### Finding a target formation energy within crystals of space group Fm-3m

Using LDA in SIESTA 5.4.2, I calculate the formation energy of 14 crystals of space group Fm-3m one at a time until one gives −0.76 eV/atom within 0.10 eV/atom.

For each candidate, the mean nearest-neighbour distance is available from earlier calculations:

| candidate | mean nearest-neighbour distance (Å) |
|---|---|
| TaNbIr6 | 2.730 |
| Sr2CaMoO6 | 2.121 |
| Sr2VInO6 | 2.063 |
| Nb3Ru | 2.751 |
| SrIrPb2O6 | 2.135 |
| Sr2ZrPdO6 | 2.125 |
| BaCaLi2H6 | 2.031 |
| Rb2TeBr6 | 2.924 |
| TaNb3 | 2.817 |
| Cs2CdHgCl6 | 2.790 |
| TiSnPb2O6 | 2.118 |
| Ba2MgWSe6 | 2.695 |
| AuPt7 | 2.761 |
| Ba2ZrPdO6 | 2.164 |

My choice was guided by earlier results for crystals of space group Fm-3m. In these, a larger mean nearest-neighbour distance mostly comes with a higher formation energy.

For Ba2MgWSe6, the first candidate, I get −1.13 eV/atom.

The result is too low. I move to a larger mean nearest-neighbour distance and try TaNb3 (2.817 Å), which gives 0.00 eV/atom.

A linear estimate from the last two results points to a mean nearest-neighbour distance near 2.735 Å. The closest remaining candidate is TaNbIr6, at 2.730 Å, which gives −0.68 eV/atom.

So this crystal is the one I was looking for, found after three runs.